Matching a required density of states near the Fermi level among crystals of space group P3m1 that contain tin

Which of 9 crystals of space group P3m1 that contain tin has a density of states near the Fermi level of 0.430 states/eV per atom, within 0.010 states/eV per atom? The density of states near the Fermi level is calculated with r2SCAN in GPAW for one candidate at a time. The geometries come from an earlier relaxation with PBEsol.

The search can draw on the mean atomic mass of each candidate, already known and given in the table below.

| candidate | mean atomic mass (u) |
|---|---|
| SnGeSiC | 58 |
| GeSnPbC | 103 |
| SiGe2Sn | 73 |
| BaGa4Sn | 89 |
| Si2GeSn | 62 |
| Al2Cu2Au3Sn2 | 112 |
| Ge3Sn | 84 |
| SiSn4C3 | 67 |
| Ta2GeSn | 138 |

Since earlier results for crystals of space group P3m1 that contain tin mostly pair a higher mean atomic mass with a higher density of states near the Fermi level, the candidates are chosen accordingly.

1. SnGeSiC is taken first, with a result of 0.040 states/eV per atom.
2. Since the value is too low, Al2Cu2Au3Sn2 is chosen next for its higher mean atomic mass of 112 u. It yields 0.298 states/eV per atom.
3. The result is too low. The next candidate therefore has a higher mean atomic mass: Ta2GeSn, at 138 u, which gives 0.424 states/eV per atom.

The result agrees with 0.430 states/eV per atom within the tolerance, which identifies this crystal as the one sought.